Which pressure gives ZnPbSeS (P4/mmm) a Fermi velocity of 7.839 ×10⁵ m/s, within 0.040 ×10⁵ m/s? To find out, we calculate the Fermi velocity with r2SCAN in GPAW at several settings. We can carry out runs at 0, 2, 4 and 6 GPa and at no other settings.

The first run, at 0 GPa, gives 7.314 ×10⁵ m/s.

An extreme setting was used first, and it produced a value below what we want. The search can only go one way from there. The next run, with 4 GPa, gives 7.838 ×10⁵ m/s. This meets the tolerance, and no further runs are needed.